# Finding a suitable density of states near the Fermi level among crystals that contain tantalum

The aim is to find, among 11 crystals that contain tantalum, a crystal with a density of states near the Fermi level of 0.61 states/eV per atom, allowing 0.01 states/eV per atom. Calculations with PBEsol in the unnamed code are done for one candidate after another. Earlier calculations provide the mean nearest-neighbour distance for all of the candidates, summarised in the table that follows.

```
candidate	mean nearest-neighbour distance (Å)
Ta2Si (I4/mcm)	2.5863
TaWMoP3 (Amm2)	2.4593
Zr2TaSiC4 (P3m1)	2.0333
TaMo5 (P4/mmm)	2.7200
TaVN2 (Cm)	1.9087
ZrTaC2 (I4_1/amd)	2.2476
TiTaW (Imma)	2.7371
ZrTa3C4 (R-3m)	2.2334
TaNbSi (Fmmm)	2.5931
ZrTaB2 (P4/mmm)	2.3461
Ta3IrSi4 (Pm)	2.4977
```

The choice of candidates is guided by earlier results for crystals that contain tantalum, in which a larger mean nearest-neighbour distance usually came with a higher density of states near the Fermi level. Starting with TaVN2, we obtain a density of states near the Fermi level of 0.42 states/eV per atom. Since the value is too low, we move to a crystal with a larger mean nearest-neighbour distance, namely ZrTa3C4 at 2.2334 Å. Its result is 0.28 states/eV per atom. The result for ZrTa3C4 moved away from the target, against the rule of thumb, so the mean nearest-neighbour distance is evidently not all that matters. The search continues. Being below the target, this result leads us to TiTaW, which has a larger mean nearest-neighbour distance of 2.7371 Å. The calculation returns 0.93 states/eV per atom. From a linear estimate based on the last two results, the target should lie at a mean nearest-neighbour distance near 2.4891 Å. The nearest remaining candidate, Ta3IrSi4 at 2.4977 Å, gives 0.37 states/eV per atom. The last two results, joined by a straight line, point to a mean nearest-neighbour distance of about 2.6003 Å. We take TaNbSi, whose mean nearest-neighbour distance of 2.5931 Å is closest, and obtain 0.62 states/eV per atom. That crystal meets the target within the tolerance, so the search concludes here, having taken five runs.